### Search for the biaxial strain in the (001) plane that sets the band gap of ZrS3 (P2_1/m)

We determine, with r2SCAN+rVV10 calculations in VASP 6.6.1, the biaxial strain in the (001) plane that brings the band gap of ZrS3 (P2_1/m) to 1.443 eV within 0.020 eV. The structures used here had been relaxed with r2SCAN+D3(BJ) in a previous step. Calculations are available only at -2, -1, 0, +1 and +2 %.

We start at -2 %, which gives 1.135 eV.
The value from the first run, at the end of the range, is too low. The search therefore continues on the one remaining side with -1 %, which yields 1.290 eV.
A linear estimate from the last two runs places the target near 0.0 %. The closest setting that can be run is 0 %, and it gives 1.435 eV.
This meets the target of 1.443 eV within the tolerance, and no further runs are needed.